**Finding the biaxial strain in the (0001) plane at which NbTe2 (CdI2 type) reaches a target in-plane stress**

The task is to bring the in-plane stress of NbTe2 (CdI2 type) to 2.47 GPa, within 0.30 GPa, by changing the biaxial strain in the (0001) plane. Each run is a vdW-DF-C09 calculation in SIESTA. The choice is limited to -3, -1.5, +1.5 and +3 %. A run at a setting in between is not possible.

Our first calculation is at +3 %. It yields 3.12 GPa. So far the result is too high. Because more stretching needs more tensile stress, the next setting is +1.5 %. It gives 1.60 GPa. We end with the pair +1.5 % and +3 %. They are neighbours, and their results lie on either side of 2.47 GPa. Neither is within the tolerance. The closer one is +3 %, at 3.12 GPa. Along a straight line between the two results, the target would be reached at about +2.4 %.